The question was at which biaxial strain in the (001) plane the band gap of Lu2NbAlO7 (Cm) reached 4.250 eV, within 0.004 eV. We answered it with LAK calculations in VASP 6.6.1. Runs were possible only at -0.8, 0, +0.8 and +1.6 %.

First we tried 0 %. That gave 4.276 eV. The value lay above the target. One run could not tell us which way to move. At +0.8 %, we got 4.249 eV.

The target was 4.250 eV, and this result fell within the tolerance. The search ended. An interpolation between the runs placed exactly 4.250 eV at about +0.770 %.